Using r2SCAN in VASP, I searched for the share of N replaced by C at which the lattice parameter a of TaW2MoN4 (Amm2) equals 2.8789 Å, within a tolerance of 0.0020 Å. The calculations can only be carried out at 0, 8.33, 12.5 and 25 %, so the answer is limited to these settings.

At 12.5 %, the first calculation gave 2.8637 Å. This value is too low. As one run does not show which way to go, I tried 0 % next, which gave 2.8787 Å. As this is within the tolerance, no further runs were needed. The search took two runs in total.